Here I looked for the biaxial strain in the (001) plane that gives Gd2SiGe (Amm2) a density of 7.720 g/cm³, allowing a deviation of 0.020 g/cm³. All runs used PBEsol in VASP 6.6.1. Since the calculations can only be done at -1.6, -0.8, 0, +0.8 and +1.6 %, the question really comes down to which of these settings gets closest.

I started at 0 %, which gives 7.813 g/cm³. The current result is too high, and stretching a crystal usually lowers its density. Putting those two together, the next setting to try was +1.6 %. It gave 7.618 g/cm³.

A linear estimate from the last two runs suggests +0.76 %. I ran the nearest available setting, +0.8 %, and got 7.715 g/cm³. That is within the tolerance, so the search stops here.